The task is to find, among 12 sulfur-doped crystals that contain arsenic, one whose maximum gap near the Fermi level is 0.637 eV within 0.040 eV. The maximum gap near the Fermi level comes from PBEsol calculations in GPAW 26.7.0, run for one candidate at a time. The change in volume per atom of each candidate is already known from earlier calculations:

```
candidate	crystal structure	defect	change in volume (%)
Sr3Ge2As4	P2_1/c	S-doped, cell of 36 atoms	-0.8
Al4GaAs5	Imm2	S-doped, cell of 30 atoms	-0.8
Ca2AsCl	P3m1	S-doped, cell of 36 atoms	-0.7
AlGa2As3	Cmc2_1	S-doped, cell of 24 atoms	-0.1
CaMgAsI	Pmm2	S-doped, cell of 32 atoms	-1.0
B6AsP5	Cm	S-doped, cell of 24 atoms	-0.2
Na3AsSe3	P2_13	S-doped, cell of 28 atoms	-0.8
GaAlAs2	Cm	S-doped, cell of 32 atoms	-0.1
Al5AsP4	I-4m2	S-doped, cell of 30 atoms	-0.6
AlIn2AsP2	I-4m2	S-doped, cell of 30 atoms	-0.3
GaAs	I-4m2	S-doped, −3% biaxial strain in the (001) plane, cell of 32 atoms	0.5
Al2GaAs3	P3m1	S-doped, cell of 24 atoms	-0.3
```

The choice follows a trend seen in earlier results for sulfur-doped crystals that contain arsenic: those with a larger change in volume per atom mostly have a smaller maximum gap near the Fermi level.

I started with S-doped AlIn2AsP2 and got a maximum gap near the Fermi level of 0.885 eV.

To bring the value down, the next candidate has a larger change in volume per atom: S-doped AlGa2As3 (-0.1 %). The result is 0.650 eV.

The value is acceptably close to 0.637 eV, which makes this crystal the answer.